**Screening crystals that contain indium for a target effective electron mass**

The search covers 10 crystals that contain indium. The target is an effective electron mass of 0.327 mₑ with a tolerance of 0.020 mₑ, and each candidate is calculated singly with HSE06 in VASP.

The table below lists the minimum direct gap for each candidate. These values come from earlier calculations.

```
candidate,structure,minimum direct gap (eV)
In3Os,P4_2/mnm,1.3
NaInSe2,I-42d,2.4
InAgO2,R-3m,2.5
InAlN2,P3m1,2.2
InP,zinc blende,1.4
In2O3,R-3c,2.8
In2AgAsSe2,I-4m2,0.6
Na2InH4ClO4,P4/nmm,5.2
AlIn6Sb7,R3,0.6
ScInAg2S4,P222_1,2.5
```

For crystals that contain indium, those with a larger minimum direct gap have mostly shown a larger effective electron mass in earlier results. The choice of the next candidate follows this pattern.

InP is calculated first. The result is 0.084 mₑ.

Too low a value calls for a larger minimum direct gap. The candidate InAgO2, with 2.5 eV, is calculated next and gives 0.323 mₑ.

This crystal meets the target of 0.327 mₑ within the tolerance. Two runs were needed in total.